The goal is a shear modulus of 116 GPa, within 3 GPa, among 10 crystals of three elements. The candidates are calculated one by one with PET-OMAD-S in UPET. The table below collects the volume per atom for every candidate, taken from earlier calculations.

```
candidate         volume per atom (Å³)
ZrTa3Si4 (Pm)                   15.530
Ti3InC (Pm-3m)                  14.808
Sc4Se3S (Pm-3m)                 19.034
ZrW3N4 (Pm-3m)                  10.381
Zn3SeS2 (Imm2)                  20.210
Si4GeC (P3m1)                   16.955
B3Sb2As (Imm2)                  16.320
Sr2CaTe3 (P-3m1)                34.324
SrCuGe3 (I4mm)                  19.535
Ge5SnPb4 (I-4)                  31.042
```

Among crystals of three elements, a larger volume per atom has mostly gone together with a lower shear modulus in earlier results. We use this to choose the next candidate.

The search begins with SrCuGe3, at 26 GPa. Because the result is too low, we choose ZrW3N4 next, whose volume per atom of 10.381 Å³ is smaller. Its value is 115 GPa. Since the result agrees with the target value, 116 GPa, within the tolerance, this is the crystal we wanted.